Among 11 crystals that contain antimony, which one has a minimum direct gap equal to 1.736 eV, to within 0.070 eV? We answer this by calculating the minimum direct gap of candidates in turn, using PBEsol in VASP.

From earlier calculations, the volume per atom of each candidate is already known, as listed below.

```
candidate   structure  volume per atom (Å³)
SbBr3            P6_3                  33.8
B2SbAs           P3m1                  15.8
SrYbMg4Sb4       P2/m                  28.6
LaSb5O12         R-3m                  14.1
LiBeSb         P6_3mc                  16.6
Ba3SbP           Pmm2                  46.2
YbMg2Sb2        P-3m1                  27.4
LuScNi2Sb2        R3m                  19.0
K3Sb         P6_3/mmc                  41.9
KLi2Sb        Heusler                  22.6
NaSbTeSe         P3m1                  33.5
```

Earlier results for crystals that contain antimony show that those with a larger volume per atom mostly have a smaller minimum direct gap. We use this to guide the choice. Take K3Sb first. Its calculated minimum direct gap is 0.453 eV. Too low, so a smaller volume per atom is wanted. We take YbMg2Sb2 (27.4 Å³), which yields 1.349 eV. From a linear estimate, a volume per atom of about 21.1 Å³ should hit the target. Of the remaining crystals, KLi2Sb is closest at 22.6 Å³, and its result is 1.711 eV. With this result we have found the crystal sought, and the search ends.